Adjusting share of F replaced by Cl to reach a target density in LiF (rock salt)

For LiF (rock salt), the share of F replaced by Cl is sought at which the density equals 2.09 g/cm³ to within 0.01 g/cm³. The calculations employ PBE and were run in VASP 6.6.1. Calculations can be carried out only at the following settings: 0, 25, 50, 75 and 100 %.

The initial run was made at 0 % and produced 2.58 g/cm³. The first run used the setting at one end of the range, and its value came out too high. That leaves only the settings on one side, so 25 % is tried next. It gives 2.28 g/cm³. A straight line through the last two runs reaches the target at about 41 %. The nearest available setting is 50 %, which gave 2.15 g/cm³. The direction of the last step was correct, but its size was not sufficient. Proceeding further to 100 % gave 2.07 g/cm³. Since the target falls between the values obtained at 50 % and 100 %, an intermediate setting, 75 %, was chosen next. The result was 2.09 g/cm³. This lies within the tolerance of the target, and the search is concluded after five runs.

The following table records each of these runs in the sequence in which it was performed.

| share replaced (%) | density (g/cm³) |
|---|---|
| 0 | 2.58 |
| 25 | 2.28 |
| 50 | 2.15 |
| 100 | 2.07 |
| 75 | 2.09 |